# Finding a crystal with a set density among crystals of two elements

Among 10 crystals of two elements, we look for one with a density of 7.4 g/cm³, within 0.4 g/cm³. The density is calculated with PET-MAD-S 1.6 in UPET for one candidate after another.

We start from the mean atomic mass of the candidates, known in advance and given in the following table.

<table>
<tr><th>candidate</th><th>structure</th><th>mean atomic mass (u)</th></tr>
<tr><td>Al4Cu3</td><td>C2/m</td><td>43</td></tr>
<tr><td>SiC3</td><td>Imm2</td><td>16</td></tr>
<tr><td>Mg3Sn</td><td>Cu3Au type</td><td>48</td></tr>
<tr><td>Ru2Ge3</td><td>P-4c2</td><td>84</td></tr>
<tr><td>HfAl2</td><td>P6_3/mmc</td><td>77</td></tr>
<tr><td>InCl</td><td>CsCl type</td><td>75</td></tr>
<tr><td>Si4Sn</td><td>I-4m2</td><td>46</td></tr>
<tr><td>WP2</td><td>C2/m</td><td>82</td></tr>
<tr><td>CuIr</td><td>WC type</td><td>128</td></tr>
<tr><td>CuHg</td><td>CsCl type</td><td>132</td></tr>
</table>

For crystals of two elements, earlier results suggest that mean atomic mass and density mostly rise together. A candidate with a higher mean atomic mass is therefore likely to have a higher density, and we choose accordingly. First we calculate Mg3Sn and find 3.6 g/cm³. The value lies below the target. Moving to a higher mean atomic mass, we calculate HfAl2, whose mean atomic mass is 77 u, and get 7.6 g/cm³. This is the crystal we were looking for, and the search ends here after two runs.